## Searching over the thickness of a film with (110) faces to reach a target density of states near the Fermi level for TiN (rock salt)

In this example we wanted to know at which thickness of a film with (110) faces the density of states near the Fermi level of TiN (rock salt) reached 0.403 states/eV per atom, within 0.008 states/eV per atom. We answered this with PBE calculations in GPAW 26.7.0. We restricted ourselves to 4.5, 6, 7.5 and 9 Å, because no calculations could be carried out at any other setting.

We began with a run at 6 Å, which gave 0.549 states/eV per atom. That was too high. To learn which way the value changed, we ran a second calculation at 9 Å, which gave 0.401 states/eV per atom. That was close enough, and the search ended here.